For ScInN2 (R-3m), we look for the strain along [0001] under uniaxial stress at which the electronic permittivity comes to 9.225 within 0.006. All runs use PBE and are done in Quantum ESPRESSO. Runs can be done at -0.75, 0, +0.75 and +1.5 %, but not at any setting in between or beyond.

The search begins at 0 %, with a result of 9.251.

Since the result is too high and the direction is not yet known, we make a second run at +0.75 %. The result is 9.289.

From a straight line through the two latest results, the target should be reached at about -0.51 %. Running at -0.75 %, the nearest option, gives 9.222.

That meets the target of 9.225. The search is complete after three runs.